Which value of the biaxial strain in the (001) plane gives Cs2PdI6 (I4/mmm) the required density

Here is a search problem. For Cs2PdI6 (I4/mmm), at which biaxial strain in the (001) plane does the density come to 5.29 g/cm³ within 0.01 g/cm³? The runs use PBEsol in GPAW. Keep in mind that results can be obtained for -1, -0.5, 0, +0.5 and +1 % only, so those are the settings we can check.

We start at -0.5 %. The result is 5.38 g/cm³.

The current value is too high, and stretching a crystal usually lowers its density. Both together point to +0.5 % as the next setting. Running it gives 5.29 g/cm³. The result falls within the tolerance, so the search is finished after two runs.